### Finding the biaxial strain in the (001) plane that gives BaFe2As2 (I4/mmm) a chosen density of states near the Fermi level

At what biaxial strain in the (001) plane does the density of states near the Fermi level of BaFe2As2 (I4/mmm) come to 0.630 states/eV per atom, within 0.006 states/eV per atom? I answered this with MS2 calculations in VASP. It should be said that runs could only be carried out at 0, +1, +2 and +3 %, and no intermediate settings were considered.

I started at +2 %, which gives 0.571 states/eV per atom. This is too low, and one run does not show which way to go, so a second run was made at 0 %. It gives 0.645 states/eV per atom.

Since the target falls between the values at 0 % and +2 %, I tried +1 %, which lies between them, and it gives 0.613 states/eV per atom. Although 0.630 states/eV per atom falls between the results for the adjacent settings 0 % and +1 %, neither result is within the tolerance, so no suitable setting was found. The best available is 0 %, which gives 0.645 states/eV per atom. A linear estimate between the two places the target at about +0.5 %.